Here are 14 crystals of space group I4/mmm that contain nitrogen. We want one whose volume per atom comes to 18.7 Å³, within 0.5 Å³. Candidates are calculated one after another with PBE in VASP 6.6.1. The mean atomic mass of each candidate is known in advance, as the table shows:

<table>
<tr><th>candidate</th><th>mean atomic mass (u)</th></tr>
<tr><td>Mg3ZrN2</td><td>32.0</td></tr>
<tr><td>LaNb2N2</td><td>70.5</td></tr>
<tr><td>MgZr2N2</td><td>47.0</td></tr>
<tr><td>Si4N</td><td>25.3</td></tr>
<tr><td>Y3N</td><td>70.2</td></tr>
<tr><td>Ca2ZrN2</td><td>39.9</td></tr>
<tr><td>CrN2</td><td>26.7</td></tr>
<tr><td>Zr2Al3N5</td><td>33.3</td></tr>
<tr><td>NiN2</td><td>28.9</td></tr>
<tr><td>RbGe4N2</td><td>57.7</td></tr>
<tr><td>Cs3N</td><td>103.2</td></tr>
<tr><td>Zr2AlN3</td><td>41.9</td></tr>
<tr><td>Si5N</td><td>25.7</td></tr>
<tr><td>Sc3B2N</td><td>28.4</td></tr>
</table>

In earlier results for crystals of space group I4/mmm that contain nitrogen, those with a higher mean atomic mass mostly had a larger volume per atom. This rule shapes which candidate comes next.

Starting with Zr2AlN3, we get 11.2 Å³.

The result falls short. We turn to a crystal with a higher mean atomic mass: Y3N, at 70.2 u. Its result is 23.9 Å³.

The last two results define a straight line. It reaches the target at a mean atomic mass of roughly 58.6 u. RbGe4N2, at 57.7 u, is the nearest candidate left, and it gives 21.8 Å³.

This is above the target. A candidate with a lower mean atomic mass should help, and MgZr2N2 has one, at 47.0 u. Its result is 18.7 Å³.

This crystal is the one the search was looking for.